The question here is at which share of Al replaced by In the band gap of Al2Ga2Sb3As (R3m) reaches 0.663 eV, within 0.030 eV. We answer it with r2SCAN calculations in VASP 6.6.1. The available settings are limited to 0, 16.7, 66.7 and 100 %.

We start at 16.7 % and get 0.611 eV.
Too low so far. To see which way the value moves, we make a second run at 100 %, which gives 0.000 eV.
We went in the wrong direction, so we turn around and calculate at 0 %. The result is 0.677 eV.
This is close enough to the target, and no further runs are needed.